To find a volume per atom of 19.81 Å³ within 0.40 Å³ among 13 crystals that contain phosphorus, the candidates are calculated one by one with rVV10 in VASP.

The mean atomic mass of each candidate is already known and is listed below.

\begin{tabular}{lrr}
\hline
candidate & structure & mean atomic mass (u) \\
\hline
In4P3N & P-43m & 71 \\
Mn2PBr & P3m1 & 55 \\
AlBP2 & P3m1 & 25 \\
FePS3 & C2/m & 37 \\
AlIn3P4 & Cm & 62 \\
BP & P6\_3/mmc & 21 \\
AlGa3P4 & Cm & 45 \\
Mg3Sb2P4 & P-43m & 49 \\
InAgPCl & P-6m2 & 72 \\
MgPSe3 & R-3 & 58 \\
TaReMoP3 & Amm2 & 93 \\
PH2C8OF3 & P-1 & 13 \\
AlB5P6 & P-62m & 22 \\
\hline
\end{tabular}

The choice of candidates is guided by earlier results for crystals that contain phosphorus, in which a higher mean atomic mass mostly coincides with a larger volume per atom.

The first candidate is AlB5P6, with a volume per atom of 17.95 Å³. To raise the value, the next candidate is FePS3, with a higher mean atomic mass of 37 u. Its result is 19.57 Å³. This crystal fulfils the condition, which concludes the search.